Among 11 crystals of space group Amm2, one is sought whose effective electron mass lies within 0.080 mₑ of 0.496 mₑ. Each candidate is calculated in turn with r2SCAN in the unnamed plane-wave code.

Values of band gap from earlier calculations are given for all candidates in the table below.

| candidate | band gap (eV) |
|---|---|
| NaLuTi2O6 | 2.8 |
| Al2In2SbP3 | 1.0 |
| KScZr2O6 | 3.9 |
| KScTi2O6 | 2.9 |
| SnAs2H5CI3 | 1.0 |
| SnPN3 | 1.9 |
| RbLuTi2O6 | 2.8 |
| KLuTi2O6 | 2.8 |
| Ba2Sr2RuMoO8 | 0.3 |
| TaNb2BiO10 | 1.9 |
| Al4Sb3As | 0.9 |

Among crystals of space group Amm2, earlier calculations indicate that a larger band gap usually goes with a larger effective electron mass, and the search is guided accordingly. Al2In2SbP3 is calculated first, giving an effective electron mass of 0.158 mₑ. Too low. Moving to a larger band gap, the search takes SnPN3, whose band gap is 1.9 eV, and obtains 0.515 mₑ. This crystal is therefore the one sought, and no further candidates are examined.